This search looks for the biaxial strain in the (001) plane at which the density of TlCuTe2 (I-42d) comes to 7.17 g/cm³, within 0.01 g/cm³. Each run uses PBEsol in VASP 6.6.1. Only the values -1.5, -1, -0.5 and 0 % can be sampled in the calculations.

At 0 %, the first run gives 7.09 g/cm³.

The value so far is too low. We know that stretching a crystal usually lowers its density. The next run therefore used -0.5 %. It gave 7.12 g/cm³.

From a straight line through the last two points, the target lies at about -1.33 %. The run at -1.5 % gives 7.17 g/cm³.

This meets the target of 7.17 g/cm³ within the tolerance. The search ends.